**A wanted uniaxial stress for K2NaGaP2 (Ibam) by adjusting the strain along [010] under uniaxial stress**

Sought: the strain along [010] under uniaxial stress that brings the uniaxial stress of K2NaGaP2 (Ibam) to 0.51 GPa, within 0.10 GPa. Each run uses PET-OMAD-S in UPET. The choice is limited to -3, -1.5, +1.5 and +3 %, since calculations are possible at these settings and at no others.

The search begins at −1.5 %, with a result of −0.53 GPa.

It is known that more stretching needs more tensile stress. Because the current value is too low, the next run used +3 % and obtained 0.86 GPa.

By a straight line through the last two runs, the target lies at about +1.9 %. Taking the nearest setting, +1.5 %, the result is 0.44 GPa.

This is within the tolerance. The search is complete after three runs.

The table below lists every run described above, in the order in which they were made.

| strain (%) | uniaxial stress (GPa) |
|---|---|
| −1.5 | −0.53 |
| 3 | 0.86 |
| 1.5 | 0.44 |